With PBE in VASP, 16 crystals that contain antimony are calculated one at a time until a bulk modulus within 4.0 GPa of 138.7 GPa is found.

The candidates and their volume per atom, as obtained in earlier calculations, are set out below.

```
candidate,structure,volume per atom (Å³)
Al6SbAs2P3,C2,23.1
Zr4Co4Bi3Sb,P-43m,19.8
Zr4Co4Sb3As,P-43m,18.3
Al2Ga2SbAs2P,P2,24.4
Ti4Co4Sb3As,P-43m,16.5
K2NbSbO6,Fm-3m,13.0
NaSbSeS,R3m,24.8
Na3Sb,P6_3/mmc,29.7
GaInSb2,Pmn2_1,33.2
La4BiSb,I4mm,33.7
Ga4SbP3,P-43m,22.9
TaNbSb2,Imm2,21.4
Ru2Sb2TeS,P2_1,20.8
GaAlSb2,C2/m,23.9
Li2NbSbO6,R-3,10.8
In3SbAsP,P3m1,30.7
```

The choice is guided by earlier results for crystals that contain antimony: in most of them, a larger volume per atom is accompanied by a lower bulk modulus.

The search starts with Al2Ga2SbAs2P, which gives 61.9 GPa. Since the value lies below the target, K2NbSbO6 is chosen for its smaller volume per atom of 13.0 Å³. Its result is 162.8 GPa. On a linear estimate the target corresponds to a volume per atom of about 15.7 Å³. Among those left, Ti4Co4Sb3As lies closest with 16.5 Å³. Its result is 145.1 GPa. Estimate (straight line through the last two results): volume per atom about 17.8 Å³. Nearest remaining: Zr4Co4Sb3As (18.3 Å³). Result: 138.2 GPa. The result matches the target of 138.7 GPa, so this crystal is the one looked for, found after four runs.